The goal is a mean nearest-neighbour distance of 2.585 Å for InP (wurtzite), within 0.001 Å. We vary the shear strain between [11-20] and [0001] and calculate with GFN1-xTB in tblite. Calculations are available only at 0, +1.5, +3 and +4.5 %.

We start at +3 %. This gives 2.582 Å. This is too low. One run does not show which way to go. A second run at 0 % gives 2.588 Å. A straight line through the last two points meets the target near +1.5 %. We take +1.5 %, the nearest setting, which gives 2.585 Å. This value is close enough to 2.585 Å. The search is complete after three runs.